Which of these 14 point defects in crystals that contain carbon has a change in volume per atom of 1.86 %, within 0.09 %? We calculate the change in volume per atom one candidate at a time with PET-OMAD-S in UPET.

We already have the distance to the site's neighbours for all candidates from earlier calculations. Here they are.

| candidate | crystal structure | defect | mean distance to neighbours (Å) |
|---|---|---|---|
| Si7C | C2/m | B-doped, cell of 32 atoms | 2.0743 |
| Si4Ge2SnC3 | R3m | Ga-doped, cell of 30 atoms | 1.9818 |
| Ti4WC5 | R-3m | 6.67% N | 2.2219 |
| Sc6AlInC2 | P4/mmm | Ti-doped, cell of 30 atoms | 2.1202 |
| Ta5NbC6 | P2/m | Mo-doped, cell of 24 atoms | 2.2286 |
| NbC | rock salt | Zr-doped, cell of 32 atoms | 2.2608 |
| MoC | NiAs type | In-doped, cell of 36 atoms | 2.3082 |
| TiTaCN | R3m | V-doped, cell of 52 atoms | 2.1441 |
| Si3Ge2SnC2 | R3m | Bi-doped, cell of 32 atoms | 2.3136 |
| Si3Ge3C2 | P3m1 | Ga-doped, cell of 32 atoms | 2.1257 |
| Zr2SeC | R-3m | Pb-doped, cell of 28 atoms | 2.5203 |
| NbAlMoC | P-6m2 | 12.5% Cd | 2.9851 |
| Ta4Nb4CN3 | P3m1 | Sb-doped, cell of 48 atoms | 2.6804 |
| Si4GeC3 | P-43m | 12.5% Ga | 2.1170 |

Among point defects in crystals that contain carbon, a larger distance to the site's neighbours has mostly gone with a larger change in volume per atom in earlier results. That guides which candidate we try.

First up is Si4GeC3 with 12.5% Ga, which gives 1.14 %.

That is too low, so the next pick has a larger distance to the site's neighbours: In-doped MoC, at 2.3082 Å. It gives 1.56 %.

The linear estimate from the last two results is a distance to the site's neighbours of about 2.4448 Å. Of those left, Pb-doped Zr2SeC is nearest at 2.5203 Å: 2.55 %.

Drawing a line through the last two points, the target sits near a distance to the site's neighbours of 2.3725 Å. Bi-doped Si3Ge2SnC2 comes closest with 2.3136 Å and gives 1.58 %.

So here is where the search ends. Going by the results so far and the rule we searched with, the crystal we want should have a distance to the site's neighbours between 2.3136 Å and 2.5203 Å. None of the untried candidates falls in that window. The closest we got was Bi-doped Si3Ge2SnC2, at 1.58 %.